# A search by density among crystals of space group C2/m that contain sulfur

Among 11 crystals of space group C2/m that contain sulfur, we look for one that reaches a density of 6.20 g/cm³, within 0.08 g/cm³, calculating each candidate with PBE in VASP.

We start from the mean atomic mass of each candidate, which the table gives:

```json
[
  {"candidate": "Rb2LaLuS4", "mean atomic mass (u)": 77},
  {"candidate": "Cd2SeSO8", "mean atomic mass (u)": 39},
  {"candidate": "MnGeS2", "mean atomic mass (u)": 48},
  {"candidate": "Sb4Te3S3", "mean atomic mass (u)": 97},
  {"candidate": "Co2NiS4", "mean atomic mass (u)": 44},
  {"candidate": "Ba4NbSbS8", "mean atomic mass (u)": 73},
  {"candidate": "Pb2Te2SeS", "mean atomic mass (u)": 130},
  {"candidate": "Cu3AgRu2S6", "mean atomic mass (u)": 58},
  {"candidate": "TiPt2SnS8", "mean atomic mass (u)": 68},
  {"candidate": "TaPb2AsS6", "mean atomic mass (u)": 86},
  {"candidate": "Ag2SnPbS4", "mean atomic mass (u)": 84}
]
```

Earlier results for crystals of space group C2/m that contain sulfur show that those with a higher mean atomic mass mostly have a higher density, and this guides the choice of the next candidate. The first candidate, Ba4NbSbS8, gives 4.28 g/cm³. Too low, so we pick a crystal with a higher mean atomic mass, namely Pb2Te2SeS at 130 u. It yields 6.19 g/cm³. That matches the target of 6.20 g/cm³, and the search stops after two runs.